**Band gap of H4C9N2O (C2/m) as a function of pressure**

Goal: find the pressure at which the band gap of H4C9N2O (C2/m) reaches 1.17 eV, within 0.01 eV. Calculations with vdW-DF3-opt2 in Quantum ESPRESSO 7.5 are used to answer this. Available settings for the runs: 0, 1, 2 and 4 GPa, and no others.

Starting point 0 GPa yields 1.33 eV. With the starting run at the edge of the range and its value too high, all remaining candidates lie on one side. Result for 2 GPa: 1.17 eV. This meets the tolerance. Search finished.